For TiSi2 (Fddd), the aim is to locate the strain along [010] under uniaxial stress at which the uniaxial stress equals −3.75 GPa within 0.50 GPa. The runs below were done with PBEsol in the unnamed code. For this question the available runs cover -1.5, -0.75, +0.75 and +1.5 % only.

The first run, at +0.75 %, gives 2.41 GPa. So far the result is too high. It is known that more stretching needs more tensile stress, so −1.5 % is the natural next step, and it gives −5.27 GPa. A linear estimate from the last two results puts the target near −1.05 %, so the next run is at −0.75 %, the closest setting available, and gives −2.55 GPa. Although −1.5 % and −0.75 % are adjacent settings whose results enclose the target of −3.75 GPa, neither falls within the tolerance, so the search finds no match. Of the two, −0.75 % comes closest at −2.55 GPa. A linear interpolation between them suggests the target would be reached near −1.08 %.

All runs from the steps above are collected in the table below, kept in the order in which they were done.

```
strain (%)	uniaxial stress (GPa)
0.75	2.41
-1.5	-5.27
-0.75	-2.55
```